# Screening crystals that contain gallium by elastic constant C13

Which of 15 crystals that contain gallium has an elastic constant C13 of 80.4 GPa, within 4.0 GPa? Each candidate is calculated in turn. The calculations use MACE-MPA-0+D3(BJ) in MACE 0.3.16. The formation energy of every candidate is known from earlier calculations. It is listed below.

\begin{tabular}{lr}
\hline
candidate & formation energy (eV/atom) \\
\hline
Y2AlGa2N5 (R-3m) & -0.9571 \\
AlGaIn2O6 (P-6m2) & -2.2283 \\
Na2GaH4ClO4 (P4/nmm) & -1.6458 \\
ScGaO3 (R32) & -2.8805 \\
Ga6SbAs5 (P3m1) & -0.2649 \\
Ga2InBiO6 (R3) & -1.8125 \\
Al2GaInSb4 (P-42m) & -0.0768 \\
AlGaIn3Sb5 (R3m) & -0.0489 \\
GaIn3Bi2As2 (P-4m2) & -0.0344 \\
YGaO3 (R32) & -2.8039 \\
AlGaAu2O4 (R-3m) & -1.6764 \\
Ga5BN6 (R3) & -0.6165 \\
GaSb (wurtzite) & -0.1169 \\
AlGaB2N4 (P-6m2) & -0.2146 \\
GaInSeS (P-6m2) & -0.5649 \\
\hline
\end{tabular}

Among crystals that contain gallium, a higher formation energy mostly goes with a lower elastic constant C13. Earlier results show this. The choice of candidate follows from it.

1. A first calculation for GaIn3Bi2As2 gives 45.0 GPa.
2. This lies below the target. The search moves to a lower formation energy. The candidate is Y2AlGa2N5 (−0.9571 eV/atom), and it gives 102.8 GPa.
3. Drawn straight through the last two results, the line meets the target near −0.5995 eV/atom in formation energy. Ga5BN6 comes nearest of the rest, at −0.6165 eV/atom. The value is 78.0 GPa.

The match is found. The search ends here, after three runs.